# Control of density in InAs (zinc blende) by strain along [111] under uniaxial stress

This section searches for the strain along [111] under uniaxial stress that gives InAs (zinc blende) a density of 5.71 g/cm³, with a tolerance of 0.01 g/cm³. All runs use LDA, as implemented in VASP 6.6.1. Calculations are available only at -1.5, -0.75, 0, +0.75 and +1.5 %.

At −0.75 %, the first run yields 5.75 g/cm³. Given that stretching a crystal usually lowers its density and that the present value is too high, the next run uses 0 %. Its result is 5.73 g/cm³. From a linear estimate through the last two points, the target lies at about +0.75 %. The run at the nearest available setting, +0.75 %, gives 5.71 g/cm³. This meets the target of 5.71 g/cm³ within the tolerance, and no further runs are needed.

The following table collects every run described above, ordered as they were carried out.

```
strain (%)  density (g/cm³)
−0.75                  5.75
0                      5.73
0.75                   5.71
```